### Searching among crystals that contain indium for a chosen minimum direct gap

Here we search 10 crystals that contain indium for a minimum direct gap of 1.37 eV, allowing 0.04 eV. The calculations use LDA in FLEUR MaX-R8.1 and treat one candidate at a time. All structures had first been relaxed with PBE, and the calculations were then done on those structures. The following table shows the mean atomic mass for all candidates, taken as known.

| candidate | mean atomic mass (u) |
|---|---|
| Y2Hf2InN5 (R-3m) | 72 |
| InHF2 (P4/mmm) | 38 |
| Ca2TaInO6 (P4/mmm) | 47 |
| Y3InN4 (R-3m) | 55 |
| InP (wurtzite) | 73 |
| Al2InN3 (P3m1) | 35 |
| Zn2In2O5 (P6_3/mmc) | 49 |
| Ga3InP4 (R3m) | 56 |
| AlInP2 (P-4m2) | 51 |
| Sc3Al4InN8 (R-3m) | 29 |

Earlier results for crystals that contain indium show that those with a higher mean atomic mass mostly have a smaller minimum direct gap. We use this to guide the choice of candidates.

The calculation for Ca2TaInO6 comes first and gives 2.67 eV. This is too high, so we turn to a crystal with a higher mean atomic mass: InP, whose mean atomic mass is 73 u. It gives 0.27 eV. The last two results give a linear estimate. The target should lie at a mean atomic mass of about 61 u. Among those left, Ga3InP4 is closest at 56 u. It yields 0.68 eV. This is too low, so we turn to a crystal with a lower mean atomic mass: AlInP2, whose mean atomic mass is 51 u. It gives 1.36 eV. This crystal is the one we were looking for, so the search ends here.